At which thickness of a film with (101) faces does the mean nearest-neighbour distance of Al2Cu (I4/mcm) come to 2.4914 Å, to within 0.0006 Å? We answer this question with PBEsol calculations in GPAW. Only the settings 3.8, 5.6, 7.5 and 9.4 Å may be used for runs. Intermediate values are not accessible.

The first run, at 3.8 Å, gives 2.4695 Å. The first run was placed at one end of the range of settings, and its result came out too low. Only settings on one side are left to try, so the search moves to 5.6 Å, which gives 2.4736 Å. We have moved the right way but have not yet gone far enough. A run at 7.5 Å gives 2.4911 Å. The result is within the tolerance, so the target of 2.4914 Å is met and no further runs are needed.